**Search among crystals that contain carbon for a given elastic constant C11**

Target: elastic constant C11 of 148.15 GPa, within 20.00 GPa, among 14 crystals that contain carbon. Method MACE-MPA-0, program MACE, one candidate per run. Values of formation energy for the candidates are known from earlier calculations and are given in the following table.

| candidate | formation energy (eV/atom) |
|---|---|
| TaSi2C3 (P3m1) | -0.045 |
| Si3GeC2 (I-4m2) | 0.043 |
| Zr2HfSi3C6 (P31m) | 0.008 |
| GePb4C3 (P-43m) | 1.192 |
| NbVCN (P3m1) | -0.525 |
| HfCr2CN2 (I4/mmm) | -0.557 |
| Ta4CN3 (P-3m1) | -0.905 |
| Nb4AlCdC2 (P-6m2) | -0.457 |
| TaNbVC3 (P3m1) | -0.505 |
| Si3Sn2C3 (P3m1) | 0.485 |
| HfTa3P2C2 (P3m1) | -0.593 |
| TiTaNb2C4 (P4/mmm) | -0.682 |
| Hf6CO (P312) | -0.965 |
| NbSi3Ge2C2 (P3m1) | 0.056 |

Previous results show that, for crystals that contain carbon, the formation energies and elastic constants C11 mostly move in opposite directions: a higher formation energy goes with a lower elastic constant C11. The choice was made accordingly.

TiTaNb2C4 is calculated first: 677.74 GPa. Since the result is too high, GePb4C3 follows, its formation energy being higher at 1.192 eV/atom. It gives 85.43 GPa. Below target, hence a candidate with a lower formation energy: Si3Sn2C3 (formation energy 0.485 eV/atom) gives 146.88 GPa. Result accepted: Si3Sn2C3, with 146.88 GPa against a target of 148.15 GPa, after three runs in all.